At what volume per atom does the pressure of In (bcc) reach 1.3 GPa, within 0.4 GPa? We answer this with calculations using RPBE in VASP. Only the following settings are available for runs: 25.683, 26.686, 26.851, 28.018, 30.353, 31.521 and 32.688 Å³.

The first run, at 31.521 Å³, gives −1.9 GPa. The value so far is too low. Since a smaller volume means a higher pressure, the next setting should be 28.018 Å³. The run at 28.018 Å³ gives 1.1 GPa. The value falls within the tolerance, so no further runs are needed. In all, the search took two runs.